I have 8 crystals of three elements to choose from, and I want one with a Young's modulus of 232.65 GPa within 10.00 GPa. I compute the Young's modulus for one candidate at a time, with PET-MAD-S 1.6 in UPET 0.3.1. Before choosing, I collected the mean nearest-neighbour distance of each candidate from earlier calculations, as shown in the following table.

\begin{tabular}{lrr}
\hline
candidate & structure & mean nearest-neighbour distance (Å) \\
\hline
GeSiC2 & I-42d & 1.914 \\
GaIn3P4 & Cm & 2.462 \\
WMoB4 & P-3m1 & 1.938 \\
NaAgF2 & P3m1 & 2.341 \\
ScAuSe2 & P3m1 & 2.585 \\
Zr4W3N7 & C2/m & 2.159 \\
Ga3In2N5 & R3m & 1.992 \\
IrWO6 & P4/mmm & 1.882 \\
\hline
\end{tabular}

Among crystals of three elements, earlier results show that a larger mean nearest-neighbour distance mostly goes with a lower Young's modulus. I let this guide which candidate to try.

Starting with WMoB4, I get 466.43 GPa for the Young's modulus.

Since the result is too high, I moved to NaAgF2, whose mean nearest-neighbour distance is larger at 2.341 Å. The result is 28.70 GPa.

Drawing a straight line through the two latest results suggests a mean nearest-neighbour distance of roughly 2.153 Å. The closest remaining crystal is Zr4W3N7, at 2.159 Å, which yields 151.73 GPa.

From a linear estimate over the last two runs, the mean nearest-neighbour distance should be about 2.039 Å. The closest remaining candidate is Ga3In2N5 at 1.992 Å, which gives 200.91 GPa.

The search ends here without a match. Going by my results and the rule that guided the search, the wanted crystal should have a mean nearest-neighbour distance from 1.938 Å to 1.992 Å. None of the untried candidates lies in that interval. The nearest I came was 200.91 GPa, for Ga3In2N5.